### Screening crystals of space group Cm by band gap

Which of 10 crystals of space group Cm has a band gap of 1.2 eV, within 0.1 eV? We calculate the band gap with HSE06@PBE in GPAW, one candidate at a time. All structures were relaxed with PBEsol before these calculations. The table gives the known mean atomic mass of each candidate.

| candidate | mean atomic mass (u) |
|---|---|
| Cd4TeS3 | 84 |
| MgZnSe2 | 62 |
| Zn4CdTe5 | 101 |
| Al4AsP3 | 34 |
| ZnCd3Se4 | 90 |
| Cd4Te3S | 108 |
| Al2In3BN6 | 41 |
| ZrSnPb2O6 | 72 |
| AlGa3O6 | 33 |
| AlIn3AsP3 | 67 |

In crystals of space group Cm, a higher mean atomic mass usually comes with a smaller band gap, according to earlier results. The search relies on this.

For ZrSnPb2O6, the first candidate, the calculation gives 3.7 eV.

That is too high, so the next candidate has a higher mean atomic mass: Cd4Te3S, at 108 u. It gives 1.1 eV.

This is the crystal sought. The search takes two runs in all.